To find a crystal with a band gap of 3.293 eV (within 0.100 eV) among 13 crystals that contain selenium, I ran r2SCAN+D3(BJ) calculations in the unnamed plane-wave code, one candidate after another. These calculations start from structures relaxed earlier with r2SCAN.

The mean atomic mass of each candidate, which was already available, is shown in the table that follows.

| candidate | structure | mean atomic mass (u) |
|---|---|---|
| Mg4CdTe4Se | R-3m | 80 |
| Zr4HfSe10 | Immm | 89 |
| RbTe2Se6 | R-3m | 90 |
| LiGaSiSe4 | I-4 | 60 |
| HfGeSe4 | I4_1/a | 95 |
| LaNbSe4 | I4_1/a | 91 |
| CdHg4Te4Se | R-3m | 150 |
| Zn2CdSe2S | P3m1 | 72 |
| Zn5Te4Se | R3m | 92 |
| GaCuSiSe4 | I-4 | 68 |
| Zn2Cd3Se2S3 | R3m | 72 |
| Zn2BeSe2S | P3m1 | 55 |
| MgSe | wurtzite | 52 |

I chose candidates with one trend in mind: in earlier results for crystals that contain selenium, those with a higher mean atomic mass tend to have a smaller band gap.

The first candidate was LaNbSe4, with a band gap of 1.067 eV.

That is too low, so the next candidate had a lower mean atomic mass: Zn2BeSe2S, at 55 u. It gave 2.534 eV.

Too low, so I moved to a crystal with a lower mean atomic mass, namely MgSe (52 u), which gave 3.352 eV.

This crystal fits the target, so no further candidates needed checking.